## Screening crystals of space group Pmm2 for a chosen volume per atom

Using r2SCAN in the unnamed plane-wave code, we calculate the volume per atom of 11 crystals of space group Pmm2 one at a time until we find one that reaches 13.76 Å³ within 0.80 Å³. We already know the mean atomic mass of all the candidates, and it is given in the following table.

| candidate | mean atomic mass (u) |
|---|---|
| Nb3MoN4 | 53.8 |
| WMoSiC | 80.0 |
| La6LuSc | 131.7 |
| TaV2MoSi4 | 61.4 |
| HfTi2TaSi4 | 70.9 |
| CuAg2Sn | 99.5 |
| TaPb2BiO6 | 90.0 |
| Si5Pb3 | 95.3 |
| In6Sb3AsP2 | 99.3 |
| ZrHf2SiO8 | 50.4 |
| Zn2Cd2GePbO8 | 54.5 |

Among crystals of space group Pmm2, a higher mean atomic mass has mostly gone together with a larger volume per atom in earlier results. We use this trend to decide which candidate to try next.

The search opens with HfTi2TaSi4, whose calculated volume per atom is 15.76 Å³.

This is too high, so a crystal with a lower mean atomic mass is chosen next: TaV2MoSi4, with a mean atomic mass of 61.4 u. It gives 14.10 Å³.

That falls within the tolerance, so the search ends here with this crystal after two runs.